Biaxial strain in the (001) plane needed for a chosen density in FeNiB2 (Amm2)

We look for the biaxial strain in the (001) plane at which FeNiB2 (Amm2) has a density of 7.12 g/cm³, within 0.02 g/cm³. The runs use MACE-MPA-0 in MACE 0.3.16. The available settings are -2.4, -1.2, 0, +1.2 and +2.4 %. No other settings can be run.

We start at 0 %. The result is 7.22 g/cm³.

So far the result is too high. We know that stretching a crystal usually lowers its density. This points to +1.2 %, which gives 7.12 g/cm³.

That matches 7.12 g/cm³ within the tolerance, and the search is done.